Here is how I searched the 10 crystals of space group Pmm2 that contain lead for one with a bulk modulus of 64 GPa, to within 3 GPa. Each bulk modulus was calculated separately with PET-OMAD-S in UPET. The following table gives the volume per atom of all the candidates, as found in earlier calculations.

| candidate | volume per atom (Å³) |
|---|---|
| AlCu6Pb | 13.40 |
| GaCu6Pb | 13.45 |
| CdAg5Pb2 | 20.18 |
| Si3Ge4Pb | 23.35 |
| GeSn2Pb5 | 37.07 |
| Si5Ge6Pb | 22.61 |
| HgPbTeS | 29.40 |
| GePb6C5 | 20.07 |
| Si3SnPbC3 | 14.96 |
| SiSnPbC | 22.25 |

Earlier results for crystals of space group Pmm2 that contain lead show that those with a larger volume per atom mostly have a lower bulk modulus, and I used this to guide the choice. My first choice was GePb6C5, and its bulk modulus turned out to be 79 GPa. Being too high, the result pointed to a crystal with a larger volume per atom. That was Si3Ge4Pb, at 23.35 Å³, with a result of 64 GPa. This is therefore the crystal the search was meant to find, reached after two runs.